### Progress on matching a set band gap among films that contain gallium

The question for this part of the work was which of 13 films that contain gallium reaches a band gap of 2.078 eV, within 0.080 eV. We answered it with PBE calculations in Quantum ESPRESSO, one candidate after another. Previous calculations provide the mean nearest-neighbour distance for all candidates, which are summarised in the table that follows.

| candidate | crystal structure | film | mean nearest-neighbour distance (Å) |
|---|---|---|---|
| GaAlN2(100) | Pmn2_1 | 6.3 Å | 1.85 |
| AlGaTlP3(010) | Imm2 | 4.0 Å | 2.36 |
| La3Ga4Ag2(10-11) | – | 9 Å, Ag at the surface | 2.78 |
| Ga5AsP4(100) | Imm2 | 3.9 Å | 2.32 |
| GaSe(10-10) | NiAs type | 13.3 Å | 2.71 |
| Ga2O3(100) | C2/m | 12.1 Å | 1.89 |
| Al3GaIn2N6(10-10) | P31m | 4.9 Å | 1.90 |
| AlGa4P5(100) | Imm2 | 3.9 Å | 2.30 |
| Ga2BiP(11-20) | R3m | 4.2 Å | 2.44 |
| Hf2Ga(101) | I4/mcm | 10.4 Å | 2.77 |
| MnGaNi2(100) | I4/mmm | 3.8 Å | 2.44 |
| TiGaSb(100) | Fdd2 | 6.7 Å | 2.70 |
| GaCu3(0001) | P6_3/mmc | 8.5 Å | 2.61 |

Since earlier work on films that contain gallium found that a larger mean nearest-neighbour distance usually accompanies a smaller band gap, the candidates were chosen with this in mind.

1. Our starting point was Ga2BiP(11-20), for which the calculation gave 1.283 eV.
2. As that fell short of the target, AlGa4P5(100) followed, a crystal with a smaller mean nearest-neighbour distance (2.30 Å), and it gave 2.005 eV.

That matches the target of 2.078 eV, and the search was complete.